We search for the biaxial strain in the (001) plane that brings the density of Cu2Hg3Pt3 (P4mm) to 16.227 g/cm³. The tolerance is 0.008 g/cm³. All runs use PET-MAD-S 1.6 in UPET. The runs are limited to -1, -0.5, 0, +0.5 and +1 %.

We start at -1 %. The result is 16.381 g/cm³. The value so far is too high. We know that stretching a crystal usually lowers its density. This points to 0 % as the next setting. It gives 16.301 g/cm³. A linear estimate from the last two runs points to about +0.92 %. We run at +1 %, the closest setting available. The result is 16.225 g/cm³. This falls within the tolerance of the target value, 16.227 g/cm³. The search ends after three runs.